Among 11 crystals of space group R-3m that contain carbon, a crystal with a maximum zone-centre phonon frequency without LO shift of 604 cm⁻¹ within 30 cm⁻¹ is sought. The maximum zone-centre phonon frequency without LO shift is obtained for one candidate after another from PBEsol calculations in Quantum ESPRESSO 7.5. For all candidates, the mean atomic mass is available in advance, as given in the following table.

```
candidate  mean atomic mass (u)
B4C3                         11
TiTaC2                       63
Ti2AsC                       46
Zr2PC                        56
Al4C3                        21
ZnCN2                        26
TaAlC2                       58
Ti2CO                        31
Rb2MgC2O6                    29
Ga4C3                        45
CaP2C                        29
```

For crystals of space group R-3m that contain carbon, earlier results indicate that the maximum zone-centre phonon frequency without LO shift is mostly lower where the mean atomic mass is higher. This trend is used to select the next candidate.

The search begins with Ti2CO. Its maximum zone-centre phonon frequency without LO shift is calculated as 699 cm⁻¹. The result lies above the target, so Ga4C3 is taken next because of its higher mean atomic mass of 45 u. It gives 673 cm⁻¹. Since the result exceeds the target, the next candidate should have a higher mean atomic mass. This is Ti2AsC (46 u), which gives 601 cm⁻¹. This crystal meets the target of 604 cm⁻¹ within the tolerance and is the one sought.